### Tuning the strain normal to the plane of CoPdSO (R3m) through the biaxial strain in the (11-20) plane

To find the biaxial strain in the (11-20) plane at which CoPdSO (R3m) attains a strain normal to the plane of 1.64 %, within 0.20 %, we performed a series of PBEsol calculations with Quantum ESPRESSO 7.5. Since runs are possible only at -2, -1, +1 and +2 %, the answer is restricted to these values.

We began at +1 %, where the calculation yields −1.07 %.

It is known that a crystal that is stretched in a plane usually gets thinner across it. As the current result was too low, this pointed to −1 % as the next setting, and the run there gave 1.07 %.

Drawing a straight line through the last two points suggests that the target is reached at roughly −1.5 %. At the nearest available setting, −2 %, the calculation yields 2.19 %.

The search ended without a suitable setting. The results for the neighbouring settings −2 % and −1 % bracket the target of 1.64 %, but neither lies within the tolerance. The closer of the two is −2 %, at 2.19 %, and linear interpolation between them places the target at about −1.5 %.

The table below lists all of the runs described above in the order in which they were performed.

| strain (%) | normal strain (%) |
|---|---|
| 1 | −1.07 |
| −1 | 1.07 |
| −2 | 2.19 |